At what strain along [0001] under uniaxial stress does the mean nearest-neighbour distance of CrSi2 (P6_422) come to 2.4734 Å, within 0.0030 Å? Calculations with PBE in VASP 6.6.1 answer this. The available settings are limited to -1.2, 0, +1.2 and +2.4 %.

At +1.2 %, the first calculation yields 2.4917 Å. Our current value is too high, and stretching a crystal usually moves its atoms apart. The search therefore moves to -1.2 %, which gives 2.4520 Å.

Drawing a straight line through the last two results, we expect the target near +0.1 %. We take the closest available setting, 0 %, and get 2.4717 Å. That is within the tolerance, so the search ends here.